Finding the number of layers that gives PtO2 (CdI2 type) the minimum direct gap we want

This example shows how to search for the number of layers that brings the minimum direct gap of PtO2 (CdI2 type) to 2.58 eV, within 0.01 eV. Each run is an r2SCAN+D3(BJ) calculation in GPAW. We are limited to a fixed set of settings here, namely 1, 2, 3 and 4 layers, so no other values can be chosen.

Our first calculation is at 3 layers. The result is 2.38 eV. The value is too low, but with only one run we do not yet know which direction to take. A second run at 4 layers gives 2.36 eV. That was the wrong direction, so the next run is at 1 layer, on the opposite side. The result is 2.58 eV. This is near enough to 2.58 eV, so we stop after three runs.